# Picking out one of the crystals of space group P3m1 by its effective hole mass

Out of 8 crystals of space group P3m1, which one has an effective hole mass of 0.85 mₑ within 0.02 mₑ? Candidates are calculated one at a time with WC in PySCF to answer this. Before these calculations, all structures had been relaxed with PBEsol.

From earlier calculations, the minimum direct gap of each candidate is already known:

```
candidate  minimum direct gap (eV)
InAlSb2                       0.46
Zn2SeS                        1.27
Cd2SeS                        0.54
LuScO3                        3.91
Zn2TeSe                       0.40
Al3Sb2As                      0.39
Si3Ge                         0.63
Si4SnC5                       2.39
```

In earlier results for crystals of space group P3m1, those with a larger minimum direct gap have mostly had a larger effective hole mass as well, and this guides the choice here. The search begins with Zn2SeS, for which the effective hole mass is 0.33 mₑ. As the result lies below the target, the search continues with LuScO3, where the minimum direct gap is larger at 3.91 eV, and obtains 0.85 mₑ. This crystal fits the requirement, so no further candidates need to be checked.